The strain normal to the plane of AlPt3 (Cu3Au type) is to be brought to -0.700 %, with a tolerance of 0.100 %, by varying the biaxial strain in the (110) plane. All values are obtained from HSE06 calculations in VASP. Calculations can be carried out at the following settings only: -1.6, -0.8, +0.8 and +1.6 %.

The search is begun at -1.6 %, where 1.603 % is found. The next setting is fixed by the observation that a crystal that is stretched in a plane usually gets thinner across it. As the present value is too high, the run is made at -0.8 %. It gives 0.767 %. The linear estimate from the last two runs is about +0.60 %. Since +0.8 % is the nearest available setting, it is chosen, and it gives -0.653 %. The required value, -0.700 %, is reproduced within the tolerance, and the search is concluded.